This section searches for the strain along [0001] under uniaxial stress that gives K4CdP2 (R-3m) a mean nearest-neighbour distance of 2.9089 Å, within 0.0020 Å, using revPBE+D3(BJ) in GPAW 26.7.0. The available settings are 0, +1, +2 and +3 %. Calculations at any other setting cannot be requested.

At 0 %, the first calculation gives 2.8971 Å. So far the result is too low, and stretching a crystal usually moves its atoms apart. The search therefore moves to +2 %, on the side that corrects this, and obtains 2.9209 Å. A linear estimate based on the last two runs points to about +1.0 %. At +1 %, the closest setting available, we obtain 2.9085 Å. The result is within the tolerance, which ends the search.

The following table gives each run from the steps above, in the order in which they were made.

| strain (%) | mean nearest-neighbour distance (Å) |
|---|---|
| 0 | 2.8971 |
| 2 | 2.9209 |
| 1 | 2.9085 |